## Tuning the volume per atom of Nb3Co7Mo3 (R3m) by strain along [0001] under uniaxial stress

We seek the strain along [0001] under uniaxial stress that brings the volume per atom of Nb3Co7Mo3 (R3m) to 12.36 Å³. The tolerance is 0.01 Å³. Calculations use LDA in the unnamed code. Calculations are available only at -2, -1, 0, +1 and +2 %.

We start at 0 %. This gives 12.41 Å³. Because stretching a crystal usually gives it more volume, a result that is too high points to −2 %. That setting gives 12.30 Å³. A straight line through the last two points meets the target near −0.9 %. We take −1 %, the nearest setting, which gives 12.35 Å³. This value is close enough to 12.36 Å³. The search is complete after three runs.